Using LDA in PySCF 2.15.1, we searched for the pressure that brings the Fermi velocity of CdHgAsCl (P3m1) to 3.346 ×10⁵ m/s, with a tolerance of 0.010 ×10⁵ m/s. All calculations start from structures that had previously been relaxed with PBE. The set of settings we were able to run comprises 0, 0.5, 1 and 1.5 GPa and nothing else.

A first run at 0 GPa yielded 3.091 ×10⁵ m/s.

After the first run, made at an extreme of the range, came out too low, the direction of the search was fixed, and the following run at 1 GPa produced 3.313 ×10⁵ m/s.

The last step went in the right direction but not far enough, so we continued further to 1.5 GPa, which gave 3.368 ×10⁵ m/s.

With the neighbouring settings 1 GPa and 1.5 GPa bracketing the target of 3.346 ×10⁵ m/s but neither result within the tolerance, the search concluded without success. Of the two, 1.5 GPa came nearest, at 3.368 ×10⁵ m/s. Linear interpolation between them gives an estimate of about 1.30 GPa.